At which biaxial strain in the (0001) plane does the volume per atom of MgZnO2 (R3m) reach 12.444 Å³, within 0.020 Å³? We answer this with PBE calculations in VASP 6.6.1. The choice is limited to 0, +1, +2 and +3 %. A run at a setting in between is not possible.

The first run, at 0 %, gives 12.279 Å³.

With the value too low, and knowing that stretching a crystal usually gives it more volume, we choose +1 %. This run gives 12.441 Å³. This is close enough to 12.444 Å³. The search ends after two runs.